Problem: which of 11 crystals with the cubic perovskite structure that contain oxygen has a longitudinal speed of sound of 6.135 km/s, within 0.070 km/s? We calculate the longitudinal speed of sound one candidate at a time, with PBE in VASP. The mean atomic mass of each candidate is already known. It is listed below.

| candidate | mean atomic mass (u) |
|---|---|
| BaZrO3 | 55.3 |
| CaSnO3 | 41.4 |
| BaMoO3 | 56.3 |
| MoPbO3 | 70.2 |
| TiBiO3 | 61.0 |
| TaZnO3 | 58.9 |
| CaNbO3 | 36.2 |
| TaCdO3 | 68.3 |
| SrSnO3 | 50.9 |
| SrMoO3 | 46.3 |
| BaTaO3 | 73.3 |

Earlier results give us a guide for crystals with the cubic perovskite structure that contain oxygen. In them, the mean atomic mass and the longitudinal speed of sound mostly move in opposite directions. So a higher mean atomic mass points to a lower longitudinal speed of sound. The first candidate is TaCdO3. Its longitudinal speed of sound comes out as 5.634 km/s. We are below the target. We therefore move to a lower mean atomic mass. The candidate TiBiO3 has 61.0 u and gives 5.382 km/s. This is unexpected. The result for TiBiO3 is further from the target, although its mean atomic mass pointed the other way. Other factors besides the mean atomic mass must matter. We carry on. We are below the target. We therefore move to a lower mean atomic mass. The candidate SrSnO3 has 50.9 u and gives 6.526 km/s. From the last two points, a straight line predicts a mean atomic mass of roughly 54.4 u. The nearest remaining crystal is BaZrO3, with 55.3 u. It yields 6.726 km/s. The rule of thumb fails for BaZrO3. Its result lies further from the target. The mean atomic mass is only a rough guide, and we continue. We are above the target. We therefore move to a higher mean atomic mass. The candidate TaZnO3 has 58.9 u and gives 6.109 km/s. The result agrees with the target 6.135 km/s within the tolerance. The search ends with this crystal after five runs.